For ZnCdTe2 (Cm), the biaxial strain in the (001) plane is varied until the strain normal to the plane reaches -1.458 % within 0.300 %. Each run is a PBEsol calculation in VASP 6.6.1. No values are stored for settings other than -3, -1.5, +1.5 and +3 %.

The first run, at -1.5 %, gives 1.519 %. It is known that a crystal that is stretched in a plane usually gets thinner across it. With the current value too high, the next setting is +3 %, and it gives -3.127 %. Drawing a straight line through the last two results puts the target near +1.4 %. The closest setting on offer, +1.5 %, gives -1.549 %. This is within the tolerance, so the search ends here.

For reference, the runs described above appear in the following table in the sequence in which they were performed.

| strain (%) | normal strain (%) |
|---|---|
| -1.5 | 1.519 |
| 3 | -3.127 |
| 1.5 | -1.549 |